The question was at which biaxial strain in its plane the mean nearest-neighbour distance of TaSnSeS3 (single layer) comes to 2.4776 Å, within 0.0004 Å. I answered it by calculations with PBEsol in GPAW. As it stands, we can compute results at -1, 0, +1 and +2 % and at no other settings.

The calculation at +2 %, the first of the series, gave 2.4861 Å.

With the result too high, I relied on the fact that stretching a crystal usually moves its atoms apart. That points towards +1 %, which gave 2.4830 Å.

Drawing a straight line through the last two results, one arrives at about -0.7 %. The closest setting available is -1 %, and it gave 2.4777 Å.

With this result the target is met within the tolerance, after three runs.